Which of 11 crystals that contain niobium has a shear modulus of 70.4 GPa, within 7.0 GPa? Shear modulus is calculated for one candidate at a time with PET-OMat-S in UPET 0.3.1. For each candidate, the formation energy from earlier calculations is listed below.

<table>
<tr><th>candidate</th><th>structure</th><th>formation energy (eV/atom)</th></tr>
<tr><td>TiNbVSi6</td><td>P2</td><td>−0.507</td></tr>
<tr><td>NbSnPbC</td><td>P3m1</td><td>0.660</td></tr>
<tr><td>TaNb2V3N6</td><td>P-6</td><td>−1.052</td></tr>
<tr><td>NbW3Si7Ge</td><td>Cm</td><td>−0.320</td></tr>
<tr><td>NbMnP2</td><td>P-3m1</td><td>−0.719</td></tr>
<tr><td>Ti2NbMoSi4</td><td>Pmm2</td><td>−0.377</td></tr>
<tr><td>Ta3Nb2VN6</td><td>Pm</td><td>−1.166</td></tr>
<tr><td>NbW2C2N</td><td>P3m1</td><td>−0.441</td></tr>
<tr><td>TaNbRu6</td><td>P4/mmm</td><td>−0.139</td></tr>
<tr><td>Nb4CN3</td><td>P3m1</td><td>−0.805</td></tr>
<tr><td>TiNbC</td><td>P3m1</td><td>−0.568</td></tr>
</table>

Among crystals that contain niobium, a higher formation energy has mostly gone with a lower shear modulus in earlier results, and the search uses this. For NbW3Si7Ge, the first candidate, the calculation gives 147.0 GPa. The result exceeds the target. The next choice, NbSnPbC, has a higher formation energy of 0.660 eV/atom and gives 26.3 GPa. The result falls short of the target. The next choice, TaNbRu6, has a lower formation energy of −0.139 eV/atom and gives 114.9 GPa. No untried candidate has a formation energy in the interval from −0.139 eV/atom to 0.660 eV/atom, which is where the results so far and the search rule place the wanted crystal. The search therefore ended without finding it. The closest result was 26.3 GPa, obtained for NbSnPbC.